For VMoS4 (P-6m2), the volume per atom depends on the biaxial strain in the (0001) plane. The aim is a volume per atom of 15.910 Å³, within 0.050 Å³. We calculate it with PBE+D3(BJ) in the unnamed code. The choice of setting is limited. A run can be made at -3.6, -2.4, -1.2 and 0 % only.

At 0 %, the starting point, the value is 16.864 Å³.

The current value is too high. We recall that stretching a crystal usually gives it more volume. This points to -1.2 % as the next setting, and the calculation gives 16.535 Å³.

A straight line through the last two runs reaches the target at about -3.5 %. The nearest available setting is -3.6 %. It gives 15.904 Å³.

At -3.6 %, the result of 15.904 Å³ is acceptable. The search is complete.

The runs described so far are gathered in the table below, in their original order.

```json
[
  {"strain (%)": 0, "volume per atom (Å³)": 16.864},
  {"strain (%)": -1.2, "volume per atom (Å³)": 16.535},
  {"strain (%)": -3.6, "volume per atom (Å³)": 15.904}
]
```